The search described here concerns the biaxial strain in the (001) plane at which the minimum direct gap of Al2Se2BrCl (Pmm2) attains 2.66 eV, allowing a deviation of 0.01 eV. It relies on calculations with G0W0@PBE, run in VASP. The atomic positions and cell shapes were taken from earlier relaxations carried out with PBE+D3(BJ). The set of permitted settings comprises -1.2, 0, +1.2 and +2.4 % and nothing beyond these.

A first calculation is carried out at 0 % and returns 2.63 eV. The value falls short of the target, but one run gives no indication of the direction to take. A second run at -1.2 % gives 2.58 eV.

According to a linear estimate from the last two runs, the target lies at about +0.7 %. The calculation is carried out at +1.2 %, the nearest available setting, and produces 2.66 eV. The target is thereby reached within the tolerance, and the search closes after three runs.